At which strain along [111] under uniaxial stress does the uniaxial stress of TaCo3 (Cu3Au type) reach 12.3 GPa, within 1.0 GPa? PET-OMAD-S calculations in UPET are used to find out. Runs are available only at -3, -1.5, +1.5 and +3 %.

We begin at +1.5 % and obtain 7.0 GPa. The result so far is too low. Since more stretching needs more tensile stress, the next run uses +3 %, which gives 12.5 GPa. The search is complete after two runs, since this value is within the tolerance. The exact target of 12.3 GPa would lie near +2.95 %, judging by interpolation between runs.